We look for the share of Pb replaced by Zn that brings the extinction coefficient at 193 nm of PbSe (rock salt) to 1.69, to within 0.04, calculating with PBEsol in VASP. The settings available for the runs were 0, 25, 50, 75 and 100 %, and no others.

Starting with 100 %, we get 2.07. Because the starting setting was already at the edge of the range, a result that is too high leaves the search with only one direction to move in. Trying 75 % next gives 1.86. From the last two runs, a linear estimate gives about 55 %. We take the nearest available setting, 50 %, and obtain 1.70. The result is within the tolerance, so the search is complete after three runs in total.